For NaI (rock salt), we look for the share of I replaced by H that gives a Debye temperature of 169 K within 4 K, using PBEsol calculations in Quantum ESPRESSO 7.5. We restrict the calculations to the settings 0, 25, 75 and 100 %, since the setup admits no others.

The first run, at 75 %, gives 286 K. Too high. A single run gives no direction, so we add a run at 0 %, which yields 161 K.

With the target bracketed by 0 % and 75 %, we test 25 % in between and find 182 K. The target of 169 K lies between the results for the neighbouring settings 0 % and 25 %, but neither result falls within the tolerance. The closest is 0 % with 161 K. A straight line between the two results reaches the target at about 10 %.